**Searching crystals of three elements for a chosen band gap**

There are 8 crystals of three elements to choose from, and the one wanted has a band gap of 2.21 eV, to within 0.10 eV. Its band gap is found by calculations with r2SCAN+rVV10 in VASP, done for one candidate after another. The crystal structures used here had been relaxed beforehand with a different method, r2SCAN.

Before the search starts, the mean atomic mass of each candidate is known. The values are given below.

| candidate | structure | mean atomic mass (u) |
|---|---|---|
| MgSiO3 | R3c | 20.1 |
| Ga2AsN | Cm | 57.1 |
| Mg6ZnO7 | I4/mmm | 23.1 |
| SiGe5Sn2 | R3m | 78.6 |
| Si9Ge2Sn | Cm | 43.1 |
| W3MoO12 | Pmmm | 52.5 |
| ZrTiO4 | Pmmm | 33.8 |
| Hf4CN3 | R-3m | 96.0 |

Among crystals of three elements, the band gap has mostly been found to decrease as the mean atomic mass becomes higher in earlier results, so this helped decide which candidate to try next. For the first candidate, W3MoO12, the calculated band gap is 0.58 eV. This is too low, so the next candidate has a lower mean atomic mass: ZrTiO4, with 33.8 u. It gives 2.28 eV. This matches the target of 2.21 eV within the tolerance, so the search among the crystals ends here.